# Finding the biaxial strain in the (110) plane that gives BaTiO3 (cubic perovskite) a chosen minimum direct gap

At which biaxial strain in the (110) plane does the minimum direct gap of BaTiO3 (cubic perovskite) reach 1.80 eV, within 0.02 eV? PBE calculations in SIESTA answer this. Runs are possible at -4.5, -3, -1.5 and 0 %, and at no other setting.

We start at 0 % and obtain 1.88 eV. We start at the end of the available settings, and the value comes out too high. The remaining settings all lie on one side, so we take −1.5 % next and find 1.80 eV. We accept this result, since it falls within the tolerance around the target 1.80 eV. The search ends after two runs.